### Target estimated Vickers hardness within crystals that contain gallium

Target: an estimated Vickers hardness of 10.6 GPa, within 0.1 GPa, among 11 crystals that contain gallium. Calculations run one candidate at a time, with PET-OMat-S in UPET. Volume per atom of each candidate, from earlier calculations:

```
candidate,volume per atom (Å³)
AlGa3SbAs3 (R3m),25.29
GaIn5As3P3 (P3m1),27.08
Al4GaIn7N12 (P3m1),13.81
Al2GaIn3As6 (Pm),26.51
Ga6BSb4As3 (R3m),25.63
Al4GaAs5 (R3m),23.60
Ga3InAs4 (P3m1),25.28
Ga5As2P3 (R3m),22.00
Ga3In2As5 (C2),26.01
GaIn4Sb3P2 (R3m),31.01
AlGa3InSb4As (Cm),29.79
```

Guide for the choice: in earlier results for crystals that contain gallium, volume per atom and estimated Vickers hardness mostly move in opposite directions, a larger volume per atom with a lower estimated Vickers hardness. The first candidate is Ga6BSb4As3. Its estimated Vickers hardness comes out as 5.1 GPa. That is below the target, so the next candidate should have a smaller volume per atom: Al4GaIn7N12, whose volume per atom is 13.81 Å³. It gives 10.6 GPa. Found after two runs: this crystal is within the tolerance of the target value.